**Pressure as a means to set the change in volume per atom of AlN (wurtzite)**

MEAM calculations with LAMMPS locate the pressure giving AlN (wurtzite) a change in volume per atom of −1.231 % (tolerance 0.090 %). Calculations are available only at 1.5, 3, 4.5 and 6 GPa.

Starting at 6 GPa gives −2.369 %. The opening run at an extreme setting came out too low, which leaves settings on one side only. At 4.5 GPa, the value is −1.807 %.

From a straight line through the last two points, the target lies near 3.0 GPa. The run at 3 GPa, closest to it, yields −1.226 %. This satisfies the tolerance, and the search is complete after three runs.

The following table collects all runs above, in order of execution.

```
pressure (GPa)  change in volume (%)
6                             −2.369
4.5                           −1.807
3                             −1.226
```